Using PET-OMat-S+D3(BJ) in UPET, I searched for the pressure that brings the mean nearest-neighbour distance of Na2Pb2I3Cl3 (P-4m2) to 3.121 Å, within 0.020 Å. Runs can be done at 0, 0.5, 1 and 2 GPa and at no other setting.

I began with a run at 0 GPa and got 3.158 Å.

The value so far is too high. Since pressure usually brings the atoms closer together, I moved to 0.5 GPa, which gave 3.081 Å. This search ended without a match. 0 GPa and 0.5 GPa are next to each other among the available settings, and their results enclose 3.121 Å, yet both fall outside the tolerance. I record 0 GPa as the closest, with 3.158 Å. Interpolating linearly between them puts the target at about 0.24 GPa.